We ask which of 12 crystals that contain chromium has a formation energy of -0.72 eV/atom, within 0.06 eV/atom. The formation energy is calculated with PBEsol in Quantum ESPRESSO 7.5, one candidate at a time. Earlier calculations give the mean nearest-neighbour distance of each candidate, as listed in the following table.

| candidate | structure | mean nearest-neighbour distance (Å) |
|---|---|---|
| TiCr3Si4 | R3 | 2.3331 |
| CrFeAs2 | Pmc2_1 | 2.3482 |
| Nb2CrSi6 | C222 | 2.5004 |
| Cr3S4 | C2/m | 2.3274 |
| Hf3Ti3Cr2N8 | Immm | 2.0859 |
| CrAgS2 | R3m | 2.3749 |
| Nb2CrMoN2 | P4mm | 2.0943 |
| Mn2CrSe3 | Immm | 2.6038 |
| CuCrO2 | C2/m | 1.8716 |
| CrAlCo2 | Heusler | 2.4404 |
| TiV3Cr8 | P-4m2 | 2.4805 |
| CrFeTeSe | P3m1 | 2.5083 |

Earlier results give a useful pointer here: among crystals that contain chromium, those with a larger mean nearest-neighbour distance tend, in most cases, to have a higher formation energy as well.

We begin with Nb2CrSi6, for which the calculation gives -0.54 eV/atom.

As the value is too high, the next candidate should have a smaller mean nearest-neighbour distance. For CrAlCo2, with 2.4404 Å, the calculation gives -0.20 eV/atom.

For CrAlCo2, the value moved the wrong way despite its mean nearest-neighbour distance, which shows that other factors play a part. The search goes on. Being above the target, this result leads us to TiCr3Si4, which has a smaller mean nearest-neighbour distance of 2.3331 Å. The calculation returns -0.41 eV/atom.

Fitting a straight line to the last two results places the target at a mean nearest-neighbour distance of about 2.1747 Å. Among those left, Nb2CrMoN2 with 2.0943 Å comes closest, and the calculation returns -0.93 eV/atom.

This is too low, so a crystal with a larger mean nearest-neighbour distance is chosen next: Cr3S4, with a mean nearest-neighbour distance of 2.3274 Å. It gives -0.70 eV/atom.

The search thus ends with this crystal, which matches the target of -0.72 eV/atom within the tolerance. In total it took five runs.